Screening of crystals that contain sulfur for a target density

The density of 16 crystals that contain sulfur is computed candidate by candidate at the r2SCAN+rVV10 level in the unnamed code until a value of 2.697 g/cm³ within 0.200 g/cm³ is obtained. The table below lists the previously known mean atomic mass of each candidate.

```
candidate    structure  mean atomic mass (u)
Nb4Te5S3            Cm                    92
SrNiS2O           Cmcm                    45
GaInSeS2        Cmc2_1                    66
NbPt3S8          P-3m1                    78
GaIn3Se3S           Pm                    85
Sb4TeSO4          Cmmm                    71
W2MoS6            P3m1                    73
H12C11S            P-1                     7
LiYS2            I-42d                    40
ZnBe3TeSe2S         Cm                    51
Al4Si4TeS3          Pm                    37
Ti2TeSe2S         P3m1                    69
ZnBe3Te2SeS         Cm                    57
HgS          rock salt                   116
Pb3SeS2           Immm                   127
HfSn3Se2S6        C2/m                    74
```

Earlier results for crystals that contain sulfur show that a higher mean atomic mass mostly goes with a higher density, and this trend is used to guide the choice of candidates.

For GaIn3Se3S, chosen as the starting candidate, the density is found to be 5.191 g/cm³.

As the result is too high, ZnBe3TeSe2S is calculated next, its mean atomic mass of 51 u being lower. It yields 4.499 g/cm³.

The value exceeds the target, so a candidate with a lower mean atomic mass is chosen. For Al4Si4TeS3 (37 u), 2.659 g/cm³ is obtained.

The target of 2.697 g/cm³ is thus met by this crystal, and no further candidates were examined.